# Searching among crystals that contain arsenic for a chosen formation energy

The aim is to find which of 13 crystals that contain arsenic has a formation energy of −2.0249 eV/atom, within 0.0500 eV/atom. The formation energy is calculated with SevenNet-0+D3(BJ) in SevenNet, one candidate at a time. For each candidate, the volume per atom has been computed before. The following table lists these values.

| candidate | structure | volume per atom (Å³) |
|---|---|---|
| SrInAs | P3m1 | 29.02 |
| SbAsO4 | P2_1/m | 14.88 |
| Al2AsPO8 | P222 | 14.38 |
| Ga2AsP | R3m | 21.42 |
| AuBiAsI | R3m | 33.36 |
| ZnGa2SiAs4 | I-42m | 22.25 |
| In3As2P | I-4m2 | 27.29 |
| AlCdAsSe | R3m | 25.00 |
| Ga3InAs4 | Cc | 24.22 |
| AuBiAsBr | R3m | 31.01 |
| Al2Ga2SbAs3 | Cm | 24.10 |
| GaAlAs2 | Cm | 22.83 |
| As2Se3 | P2_1/c | 23.35 |

The search is guided by a trend seen in earlier results for crystals that contain arsenic, where a larger volume per atom mostly comes with a higher formation energy.

1. The search starts with AlCdAsSe. Its calculated formation energy is −0.4970 eV/atom.
2. The value is above the target. The next candidate therefore has a smaller volume per atom: Al2AsPO8, at 14.38 Å³, gives −2.0013 eV/atom.

This crystal is therefore the one that was looked for, and the search ends here.